The search concerns MnFe2Si (Heusler) and asks which strain along [111] under uniaxial stress brings its volume per atom to 10.80 Å³, within 0.01 Å³. The answer is obtained from PET-OMat-S calculations in UPET 0.3.1. Calculations are available only at -2, -1, 0, +1 and +2 %.

At +2 %, the starting point, the calculation gives 10.97 Å³. Stretching a crystal usually gives it more volume, as is known. As the value so far is too high, the search continues with +1 %, which produces 10.91 Å³. A straight line through the two most recent results suggests the target near -0.8 %. The closest available setting is at -1 %, and there the value is 10.80 Å³. This lies within the tolerance, and no further runs are required.